For RuO2 (rutile), we are looking for the biaxial strain in the (001) plane that gives a strain normal to the plane of 1.68 % within 0.20 %. Each run is a PBEsol calculation in VASP 6.6.1. Only -2.4, -1.2, +1.2 and +2.4 % are open to us as settings for the runs.

The first run, at +1.2 %, gives -0.91 %. Our current value is too low, and a crystal that is stretched in a plane usually gets thinner across it. That tells us which side to search, so the next setting was -2.4 %, giving 1.76 %. That result falls inside the tolerance, which completes the search. An interpolation between the runs puts the setting for exactly 1.68 % at about -2.29 %.